Here the biaxial strain in the (001) plane is varied until the minimum direct gap of YSc2N3 (I4/mmm) lies within 0.01 eV of 0.52 eV. Every run uses BLYP and the program Quantum ESPRESSO. The calculations can be carried out only at the following settings: 0, +0.8, +1.6 and +2.4 %.

The first run, at 0 %, gives 0.46 eV. With the first run made at a limit of the range and its value too low, settings on only one side are left for consideration. +1.6 % is selected next. The result is 0.52 eV. So +1.6 % is the answer, since it gives 0.52 eV. This took two runs.